# Screening films with (100) faces for a target ionisation energy

Goal: among 14 films with (100) faces, find one with an ionisation energy of 7.19 eV within 0.09 eV. Each candidate is calculated in turn with PBE using GPAW. Structures used here were relaxed beforehand with PBEsol. Each candidate's band gap, known from earlier calculations, is shown in the table.

```
candidate       crystal structure    film  band gap (eV)
Al3In2P5(100)                Imm2   4.0 Å          2.121
AlPO4(100)                    I-4   7.6 Å          3.718
LiGeBO4(100)                  I-4  11.3 Å          3.563
NbNO(100)                  I4_1md   5.9 Å          1.259
ZrTiO4(100)                Pmn2_1   5.8 Å          4.008
AlGaO3(100)                  C2/m  17.7 Å          3.287
BAsO4(100)                    I-4   4.5 Å          2.838
PbO2(100)                    Pbcn   5.1 Å          0.518
TiO2(100)                  rutile   6.9 Å          2.047
GaInP2(100)                Pmn2_1   8.0 Å          1.760
LaTaSi2O8(100)              I-4m2  10.3 Å          3.096
Al2GaAs2P(100)               Imm2   5.9 Å          0.272
SnSiO4(100)                Pmn2_1   7.4 Å          0.407
ZrHfO4(100)                  P2_1  15.1 Å          3.386
```

Earlier results for films with (100) faces show that those with a larger band gap mostly have a higher ionisation energy. This guides the choice.

1. A first calculation, for AlGaO3(100), returns 7.04 eV.
2. Below target, so the search moves to a larger band gap: LiGeBO4(100) at 3.563 eV gives 7.18 eV.

The search ends here, after two runs: this crystal meets the target, 7.19 eV.